## Choice of pressure for a target minimum direct gap in SiGeN2F2 (Cmmm)

The pressure at which the minimum direct gap of SiGeN2F2 (Cmmm) equals 1.42 eV, to within 0.01 eV, is found by calculations in GPAW 26.7.0 with PBE+D3. The structures used here are those relaxed with PBE+D3(BJ). Runs can be carried out at 0, 1.5, 3, 4.5 and 6 GPa and at no other setting.

The search begins at 0 GPa, where the value is 1.72 eV.

The first run lies at a limit of the range, and its result is too high. Only one direction is left. The run at 1.5 GPa gives 1.56 eV.

A line through the last two points meets the target at about 2.8 GPa. The run at 3 GPa, the nearest setting, yields 1.45 eV.

Not yet far enough. Continuing to 4.5 GPa yields 1.38 eV.

Between 3 GPa and 4.5 GPa there is no further setting, and the target 1.42 eV falls between their results. Neither is within the tolerance. The best available setting is 3 GPa, which gives 1.45 eV. Interpolating linearly gives an estimate of about 3.6 GPa.